Calculations with PET-OMat-S in UPET are used to find the biaxial strain in the (001) plane at which the density of Co4Ru2WMo (Amm2) comes to 11.492 g/cm³, to within 0.020 g/cm³. Calculations are available only at 0, +1, +2 and +3 %.

The first run, at 0 %, gives 11.966 g/cm³. Stretching a crystal usually lowers its density, as is known. As the value so far is too high, the search continues with +2 %, which produces 11.649 g/cm³. A straight line through the last two runs reaches the target at about +3.0 %. The nearest available setting lies at +3 %, where the result is 11.499 g/cm³. With this result inside the tolerance, the search is complete after three runs.